For Sb4Te3S3 (C2/m), we look for the strain along [001] under uniaxial stress that gives a mean nearest-neighbour distance of 2.7645 Å, to within 0.0010 Å. Each run is a PBE+D3(BJ) calculation in VASP. Only the settings -2.4, -1.2, 0, +1.2 and +2.4 % are open to calculation, and no values in between can be tried.

The first run, at 0 %, gives 2.7696 Å.

So far the value is too high. Physics gives a clear hint here: stretching a crystal usually moves its atoms apart. Following that hint, we move to -1.2 % and obtain 2.7647 Å.

This meets the tolerance, and no further runs are needed.